This brief records a search for the biaxial strain in the (001) plane that brings the density of AlInPt (half-Heusler) to 9.59 g/cm³, to within 0.01 g/cm³, using PBEsol as implemented in VASP. The runs were restricted to 0, +1.2, +2.4 and +3.6 %, and no other settings can be evaluated.

A first calculation is made at +3.6 %, with the result 9.31 g/cm³.

At this stage the result is too low. It is known that stretching a crystal usually lowers its density. The search therefore moves to +1.2 %, where the value is 9.50 g/cm³.

The straight line through the previous two results meets the target at about +0.1 %. Taking the nearest available setting, 0 %, the value obtained is 9.59 g/cm³.

With this result inside the tolerance, the search stops.